**Finding the biaxial strain in the (0001) plane that gives TiSnS4 (P-3m1) a target maximum zone-centre phonon frequency without LO shift**

Target: a maximum zone-centre phonon frequency without LO shift of 370.6 cm⁻¹ for TiSnS4 (P-3m1), within 0.8 cm⁻¹. The setting varied is biaxial strain in the (0001) plane, and each run is carried out with LDA in SIESTA. No intermediate settings are available, as runs are limited to 0, +0.8, +1.6 and +2.4 %.

A first calculation at 0 % returns 376.1 cm⁻¹. The first run used a setting at the end of the available range, and its result was too high. Only settings on one side therefore remain, and the next to try is +0.8 %, which gives 370.6 cm⁻¹. This lies within the tolerance, so the search ends.